Target: a volume per atom of 11.52 Å³ for Zr3HfO8 (Pmm2), within 0.02 Å³, set by biaxial strain in the (010) plane. Runs use PBEsol in SIESTA. Runs can be performed at 0, +1, +2 and +3 % and at no other setting.

A first run at +1 % yields 11.24 Å³. So far the value is too low, and stretching a crystal usually gives it more volume. This points to +2 %, which gives 11.37 Å³. A linear estimate from the last two runs puts the target near +3.2 %. The closest setting available is +3 %, which gives 11.51 Å³. The result is within the tolerance, so the search stops here, after three runs.